We look for the share of Hf replaced by Zr that brings the volume per atom of HfO2 (P4_2/nmc) to 11.249 Å³, with a tolerance of 0.020 Å³, using SevenNet-l3i5 calculations in SevenNet. The set of available settings is limited to 0, 25, 50, 75 and 100 %.

The first run, at 50 %, gives 11.515 Å³. Since the value is too high and one run cannot indicate the direction, we try 0 % next. This gives 11.252 Å³. The target of 11.249 Å³ is met within the tolerance, and the search ends here.